We look for the biaxial strain in the (001) plane that brings the density of Ca2GeO4 (I4/mmm) to 4.393 g/cm³ within 0.009 g/cm³, using revTPSS in VASP 6.6.1. The set of possible settings consists of -1.5, -0.75, 0, +0.75 and +1.5 % and nothing in between.

The search begins at 0 %, which gives 4.348 g/cm³. We know that stretching a crystal usually lowers its density. With the current value too low, this points to -1.5 %, which yields 4.436 g/cm³.

The last two runs, joined by a straight line, reach the target near -0.77 %. The run at -0.75 %, the nearest setting, returns 4.392 g/cm³. With this run the target 4.393 g/cm³ is met within the tolerance. The search is complete after three runs.

Below, the runs appear in the order in which we perform them.

```
strain (%)  density (g/cm³)
0                     4.348
-1.5                  4.436
-0.75                 4.392
```